## Selecting from crystals that contain caesium by effective hole mass

Which of the 11 crystals that contain caesium reaches an effective hole mass of 1.098 mₑ, within 0.040 mₑ, follows from calculations with PBEsol in VASP, run for one candidate at a time. Each candidate already has a calculated band gap from earlier work, listed here:

| candidate | structure | band gap (eV) |
|---|---|---|
| Cs3P2Br4Cl5 | P1 | 1.72 |
| Cs3P2Cl9 | P-3m1 | 1.95 |
| CsSnF3 | R3c | 3.44 |
| CsRbZrI3Br3 | C2 | 1.81 |
| CsRbTl2Cl6 | F-43m | 0.69 |
| Cs2AgBiI2Br4 | I4/mmm | 0.81 |
| CsAgPb2Br6 | P4/mmm | 0.84 |
| CsCd4P3 | P4/mmm | 0.43 |
| CsLaSe2 | R-3m | 2.05 |
| Cs2SiCl2F4 | I4/mmm | 5.43 |
| Cs2Pb2BrCl5 | Cmmm | 1.87 |

The search relies on a trend from earlier results for crystals that contain caesium: where the band gap is larger, the effective hole mass is mostly larger as well.

1. The first candidate is Cs3P2Cl9. Its effective hole mass is 0.919 mₑ.
2. The value is too low, so CsLaSe2, with a larger band gap of 2.05 eV, comes next and gives 0.606 mₑ.
3. Against the rule of thumb, CsLaSe2 lands further from the target. The band gap is not all that counts. Since the value lies below the target, the search picks CsSnF3, whose band gap of 3.44 eV is larger. It gives 1.126 mₑ.

This crystal is the one the search looks for, so the search stops here.